Which of 12 crystals of space group Cm that contain oxygen has a minimum direct gap of 4.58 eV, within 0.20 eV? We calculate the minimum direct gap with PBE in GPAW, one candidate at a time.

Earlier calculations give us a starting point: the formation energy of each candidate, shown in the table below.

| candidate | formation energy (eV/atom) |
|---|---|
| MgZn5O6 | −1.62 |
| Zr2Si2SO7 | −2.71 |
| ScAl3O6 | −2.99 |
| Al2WSnO8 | −2.26 |
| MgZn3Cd2O6 | −1.47 |
| TiSiN2O | −1.64 |
| HfNb2GeO8 | −2.57 |
| Sc2HfSiO7 | −3.24 |
| MgH4BrClO2 | −1.30 |
| ZnCdSn4O6 | −1.18 |
| MgZn2Cd3O6 | −1.39 |
| Sc2SiSnO7 | −2.74 |

We can use what earlier results tell us about crystals of space group Cm that contain oxygen. In these, the ones with a higher formation energy mostly have a smaller minimum direct gap, and this steers the search.

Starting with Zr2Si2SO7, we find a minimum direct gap of 3.12 eV. Too low. The next candidate should have a lower formation energy, so we pick ScAl3O6, with −2.99 eV/atom, and get 4.34 eV. A linear estimate from the last two results suggests a formation energy of roughly −3.05 eV/atom. Sc2HfSiO7, with −3.24 eV/atom, is the nearest candidate left, and its result is 4.57 eV. This is the crystal we were looking for.